The aim is to determine the strain along [100] under uniaxial stress at which the minimum direct gap of YAl2Ga4InN8 (Pm) reaches 1.467 eV to within 0.009 eV. The question is addressed through calculations with PBE in CP2K 2026.2. Structural relaxation had been carried out beforehand with PBEsol, and the resulting structures were used without further change. Runs were possible at -2.4, -1.2, 0, +1.2 and +2.4 % only, and the discussion below is confined to these settings.

The first calculation, at 0 %, gives 1.522 eV.

The result is too high. Since one run alone does not indicate the direction in which to proceed, a further calculation follows at −1.2 %, which yields 1.554 eV.

The straight line defined by the last two results crosses the target at roughly +2.1 %. The run at +2.4 %, the nearest setting, gives 1.441 eV.

From the last two runs, a linear estimate gives about +1.6 %. Of the available settings, +1.2 % lies closest, and it yields 1.484 eV.

The results for the adjacent settings +1.2 % and +2.4 % bracket the target of 1.467 eV, and no setting lies between them. Since neither result is within the tolerance, the search concludes without success. The best available setting is +1.2 %, which gives 1.484 eV, while linear interpolation places the target at about +1.7 %.

In summary, the complete sequence of runs is set out in the following table.

```
strain (%)  minimum direct gap (eV)
0                             1.522
−1.2                          1.554
2.4                           1.441
1.2                           1.484
```